# The mean nearest-neighbour distance of Al2PN (P3m1) as a function of strain along [1-100] under uniaxial stress

The question is this. At which strain along [1-100] under uniaxial stress does the mean nearest-neighbour distance of Al2PN (P3m1) reach 2.0186 Å, within 0.0009 Å? We answer it with calculations using PET-OMAD-S in UPET 0.3.1. The available settings are limited to -2.4, -1.2, 0, +1.2 and +2.4 %. Other settings cannot be computed.

The first run, at +2.4 %, gives 2.0263 Å.

Here the result is too high. Since stretching a crystal usually moves its atoms apart, we can tell where to look rather than guess. The next run uses 0 %, and it yields 2.0259 Å.

The change helped, yet the target is still ahead. The next run, at -1.2 %, yields 2.0212 Å.

A straight line through the last two runs reaches the target at about -1.9 %. The nearest available setting is -2.4 %, which gives 2.0168 Å.

No setting gives a result within the tolerance. The target, 2.0186 Å, lies between the results for the neighbours -2.4 % and -1.2 %. The closer of these is -2.4 %, at 2.0168 Å. If we interpolate linearly, the target would be reached at about -1.9 %.